MgZn5O6 (C222): strain along [001] under uniaxial stress for a specified transverse strain

Goal: a transverse strain of -1.22 % for MgZn5O6 (C222), within 0.10 %, set by strain along [001] under uniaxial stress. All runs are SevenNet-0 calculations in SevenNet. Permitted settings for the runs are -3, -1.5, +1.5 and +3 %. Intermediate values are not available.

Run 1 is at -1.5 %: 0.66 %. The current value is too high, and a crystal that is stretched in one direction usually shrinks across it. The search therefore moves to +1.5 %. The result there is -0.64 %. The last two runs, joined by a straight line, meet the target at roughly +2.8 %. The next run is at +3 %: -1.28 %. The target is met within the tolerance, which ends the search.